At which number of layers does the mean nearest-neighbour distance of ZrTe2 (CdI2 type) reach 2.8842 Å, within 0.0004 Å? We answer this with a series of PBE+D3(BJ) calculations in GPAW. Only the settings 1, 2, 3 and 5 layers were available for the calculations, and any answer must be drawn from them.

A first calculation at 5 layers gives 2.8833 Å. With the first run at a limit of the range and its value too low, the search could move in one direction only. It turned next to 2 layers, and the result was 2.8856 Å. Since the target falls between the values at 2 layers and 5 layers, we try 3 layers, which lies in between, and obtain 2.8844 Å. This lies within the tolerance, so the search ends here.